Search among crystals that contain aluminium for a target effective electron mass

Among 12 crystals that contain aluminium, one with an effective electron mass of 0.533 mₑ, within 0.020 mₑ, was sought. Each candidate was calculated in turn with r2SCAN+D3(BJ) in GPAW. Before these calculations, all structures were relaxed with PBEsol.

For each candidate, the minimum direct gap from earlier calculations is given here.

```
candidate    structure  minimum direct gap (eV)
Al6SbAs3P2          Cm                      1.4
Al2InAs3         I-4m2                      1.6
AlGaInAs3         P3m1                      0.7
GaAlN2          Pmc2_1                      3.7
AlBAsN             R3m                      1.0
AlBN2           Pmc2_1                      5.2
Al6PN5              Cm                      1.2
Al2SbAs           P3m1                      0.8
AlGa3O6             Cm                      3.5
AlGa3Sb2As2       Pmm2                      0.5
LiMgAlF6          P312                      8.8
Al3AsP2           P3m1                      2.9
```

Earlier results for crystals that contain aluminium showed that those with a larger minimum direct gap mostly had a larger effective electron mass. This guided the choice of candidates.

The search started from Al2SbAs, which gave 0.136 mₑ. The result was below the target, and the next candidate was chosen with a larger minimum direct gap. This was AlBN2 (5.2 eV), which gave 0.677 mₑ. A straight line through the last two results put the target at a minimum direct gap of about 4.0 eV. Of the crystals left, GaAlN2 came nearest (3.7 eV), and it gave 0.259 mₑ. The search ended without a match. Based on the results obtained and the rule that guided the search, the wanted crystal was expected to have a minimum direct gap between 3.7 eV and 5.2 eV, but none of the untried candidates fell in that range. The closest result was that of AlBN2, at 0.677 mₑ.